## Which biaxial strain in the (0001) plane gives ZrSnSeS3 (P3m1) the wanted band gap

At what biaxial strain in the (0001) plane does the band gap of ZrSnSeS3 (P3m1) come to 1.371 eV within 0.008 eV? I determined this with HSE06@PBE calculations in GPAW. Before these calculations I relaxed the structures with r2SCAN+D3(BJ). The available runs cover -0.75, 0, +0.75 and +1.5 % and nothing in between.

I start at +1.5 % and get 1.390 eV. My first run used a setting at one end of the available range, and the value came out too high. That left only the settings on one side. I ran 0 % next, and it gave 1.299 eV. The runs at 0 % and +1.5 % bracket the target. Next is +0.75 %, between the two: 1.349 eV. I found no setting that works. +0.75 % and +1.5 % are neighbouring settings, and the target of 1.371 eV lies between their results, but neither result is within the tolerance. The closer one is +1.5 %, at 1.390 eV. A straight line between the two results reaches the target at about +1.15 %.